### Finding the biaxial strain in the (100) plane that gives Co2SiGe (P2_1) a wanted density

The aim is to find the biaxial strain in the (100) plane at which Co2SiGe (P2_1) has a density of 8.233 g/cm³, to within 0.010 g/cm³. Runs are made with PBEsol in VASP. Only the following settings can be run: -2.4, -1.6, -0.8 and 0 %.

A first calculation at 0 % gives 8.050 g/cm³. The value so far is too low. Since stretching a crystal usually lowers its density, the next setting should lie on the side that corrects this, so the next run uses -0.8 %. It gives 8.122 g/cm³. Drawing a straight line through the last two points puts the target near -2.03 %. We run at -2.4 %, the closest setting, and get 8.258 g/cm³. Since the results at -2.4 % and -0.8 % bracket the target, we try -1.6 %, which lies in between, and get 8.192 g/cm³. Result: no setting found. Between -2.4 % and -1.6 % there is no further setting to try, and the target 8.233 g/cm³ lies between their results without either being within the tolerance. Closest: -2.4 %, 8.258 g/cm³. Estimated crossing by a straight line: about -2.10 %.

The runs made so far are gathered in the following table, in order.

```
strain (%)  density (g/cm³)
0                     8.050
-0.8                  8.122
-2.4                  8.258
-1.6                  8.192
```